The question here is at which biaxial strain in the (11-20) plane the volume per atom of HfMoN2 (P-3m1) reaches 11.01 Å³, within 0.02 Å³. We answer it with r2SCAN calculations in VASP. Keep in mind that calculations can be run only at -1.6, -0.8, 0, +0.8 and +1.6 %, so the answer has to be one of these settings.

A first run at 0 % yields 10.90 Å³. The result so far is too low, and stretching a crystal usually gives it more volume. On that basis the search continues with +1.6 %, which returns 11.13 Å³.

A straight line through the last two runs reaches the target at about +0.77 %. The nearest available setting is +0.8 %, which gives 11.01 Å³. The result lies within the tolerance, which completes the search after three runs.